For AlH3 (Fd-3m), we look for the share of Al replaced by Ga that gives a band gap of 2.78 eV, accepting a deviation of 0.10 eV. The runs are done with FLEUR MaX-R8.1 at the LDA (VWN) level. The calculations used structures that had first been relaxed with PBEsol. In this protocol, the allowed settings are fixed to 0, 25, 50, 75 and 100 %. Intermediate settings cannot be run.

Run 1 is made at 100 %. Result: 0.00 eV. The first run used a setting at one end of the available range, and its result came out too low. Only settings on one side are left to try, so the next run uses 50 %. It gives 0.81 eV. Since the last step moved toward the target but fell short, we continue in the same direction to 25 %, which yields 1.69 eV. Right direction, not far enough. A run at 0 % gives 2.76 eV. That is close enough to the target, and no further run is needed.